### Finding the pressure that gives ReWO6 (P4/mmm) a wanted volume per atom

We want the volume per atom of ReWO6 (P4/mmm) to come to 13.27 Å³, within 0.02 Å³, by changing the pressure. Calculations with vdW-DF-cx in SIESTA 5.4.2 show when it does. Only the settings 0, 2.5, 5, 7.5 and 10 GPa are available for runs.

We start at 0 GPa and get 13.53 Å³.

The current value is too high. Since pressure lowers the volume per atom, we choose 2.5 GPa, and the result is 13.40 Å³.

A linear estimate from the last two runs points to about 5.0 GPa, so we run at 5 GPa, the closest setting, and get 13.28 Å³.

That is close enough to 13.27 Å³, so we stop.

Here are all the runs from this text, in the order they were carried out.

```json
[
  {"pressure (GPa)": 0, "volume per atom (Å³)": 13.53},
  {"pressure (GPa)": 2.5, "volume per atom (Å³)": 13.40},
  {"pressure (GPa)": 5, "volume per atom (Å³)": 13.28}
]
```